Reaching a target volume per atom in In2NiAgAu (P3m1) by adjusting the share of Ni replaced by Cu

The target is a volume per atom of 19.1 Å³ for In2NiAgAu (P3m1), with a tolerance of 0.1 Å³. Runs with PBEsol in VASP are made at different values of the share of Ni replaced by Cu until it is met. Calculations are available only at 0, 33.3, 66.7 and 100 %.

A first run at 66.7 % gives 18.9 Å³. The target lies above this value. A second run at 100 % is needed to see which way the value moves. It returns 19.1 Å³. The target of 19.1 Å³ is thus met within the tolerance. The search ends after two runs.